Pressure and the lattice parameter b of BaCa2Ti3O9 (Cmmm)

For BaCa2Ti3O9 (Cmmm), the aim is a lattice parameter b of 16.4067 Å within 0.0090 Å, reached by varying the pressure. The runs use rigid-ion Morse in LAMMPS. Runs can be carried out at 0, 1.5, 3, 4.5 and 6 GPa, and at no other setting.

The first run, at 0 GPa, gives 16.5434 Å. It is known that pressure usually shortens the lattice parameters. As the result so far is too high, the search moves to 3 GPa, where the value is 16.4510 Å.

A linear estimate from the last two results places the target near 4.4 GPa. The closest setting available, 4.5 GPa, yields 16.4067 Å. This is within the tolerance, and the search ends after three runs.

The table below collects the runs described above in chronological order.

```
pressure (GPa)    b (Å)
0               16.5434
3               16.4510
4.5             16.4067
```